## Selecting a crystal by electron affinity among films that contain hydrogen

r2SCAN calculations in VASP 6.6.1 are run one candidate at a time to find which of 8 films that contain hydrogen has an electron affinity of 1.416 eV, within 0.100 eV. Values of the band gap from earlier calculations are collected below for all candidates.

\begin{tabular}{lrrr}
\hline
candidate & crystal structure & film & band gap (eV) \\
\hline
LaHS(100) & P4/nmm & 8.1 Å & 1.7 \\
BaH2(100) & Pnma & 13.3 Å & 3.2 \\
YH2Cl(11-20) & P6/mmm & 11.4 Å & 1.7 \\
Ca3H2I4(100) & I4/mmm & 8.9 Å & 3.7 \\
SrH2(001) & Pnma & 18.0 Å & 3.6 \\
SrAlSnH(11-20) & P3m1 & 6.7 Å & 0.2 \\
Si2Ge2H(0001) & – & 13 Å, H-capped, H at the surface & 0.9 \\
CaGaGeH(11-20) & P3m1 & 6.2 Å & 0.5 \\
\hline
\end{tabular}

Earlier results for films that contain hydrogen show that those with a larger band gap mostly have a smaller electron affinity, and this guides the choice.

The search begins with LaHS(100), which gives 2.671 eV. Since the result is too high, SrH2(001) is chosen for its larger band gap (3.6 eV). It gives 1.013 eV. Drawing a straight line through the last two results points to a band gap of about 3.1 eV. BaH2(100), with 3.2 eV, is nearest among those left and gives 1.711 eV. The search ends without a match. Based on the results so far and the rule guiding the search, the wanted crystal should have a band gap between 3.2 eV and 3.6 eV, but none of the untried candidates falls in that range. The closest result was that of BaH2(100), at 1.711 eV.